At which biaxial strain in the (001) plane does the strain normal to the plane of Zn4HgTeSe4 (Imm2) reach 1.1 %, within 0.3 %? This section answers the question with Stillinger-Weber calculations in LAMMPS 22 Jul 2025. Keep in mind that the settings are fixed in advance. Only -2.4, -1.2, +1.2 and +2.4 % can be used.

We start at +2.4 %. This gives −2.6 %.
We know that a crystal that is stretched in a plane usually gets thinner across it. With the current value too low, this points to −1.2 % as the next setting, which gives 1.3 %.
Since this is close enough to 1.1 %, the search is complete.
For exactly 1.1 %, interpolation between the runs gives a setting of about −1.02 %.